A crystal with a chosen ionisation energy from among films that contain arsenic

Among 14 films that contain arsenic, we look for one whose ionisation energy comes to 3.89 eV within 0.04 eV, calculating the ionisation energy with PBEsol in the unnamed plane-wave code for one candidate after another.

As a starting point, the following table lists the mean nearest-neighbour distance for each candidate, as known from earlier calculations.

```
candidate           crystal structure                   film  mean nearest-neighbour distance (Å)
AlGa4InAs6(010)                    Cm                 12.2 Å                               2.4514
AlGa4SbAs4(010)                    Cm                  4.1 Å                               2.4204
ZnSnAsP(010)                       Cc                 12.2 Å                               2.4104
RuAs2(010)                       Pnnm                 15.4 Å                               2.4089
Cd2Ge2As3P(110)                     –  8 Å, P at the surface                               2.4170
Al4GaAsP4(11-20)                  R3m                  3.9 Å                               2.3051
Mg2As2O7(110)                    C2/m                 15.3 Å                               1.7516
Al4GaAs5(010)                      Cm                  8.0 Å                               2.4342
AlGa3As2P2(010)                    Cm                  3.9 Å                               2.3241
Ga5AsP4(11-20)                    R3m                  7.8 Å                               2.3426
InAs(10-10)                  wurtzite                  3.7 Å                               2.5983
AlGa2In3As3P3(010)                 Cm                 12.2 Å                               2.4349
Al5As2P3(100)                    Imm2                  7.9 Å                               2.3567
SrMg2As2(10-11)                 P-3m1                 13.5 Å                               2.7378
```

Earlier results for films that contain arsenic show that those with a larger mean nearest-neighbour distance mostly have a lower ionisation energy. This guides the choice among the candidates.

The first candidate is RuAs2(010), whose ionisation energy comes out as 5.02 eV. To bring the result down, a crystal with a larger mean nearest-neighbour distance is chosen, namely InAs(10-10) at 2.5983 Å, and it yields 5.08 eV. The result for InAs(10-10) has moved away from the target, against the rule of thumb, so the mean nearest-neighbour distance cannot be all that counts. The search nevertheless goes on. Being too high, this points towards a larger mean nearest-neighbour distance. The candidate SrMg2As2(10-11), with a mean nearest-neighbour distance of 2.7378 Å, gives 3.87 eV. This is the crystal that was sought, and the search ends here.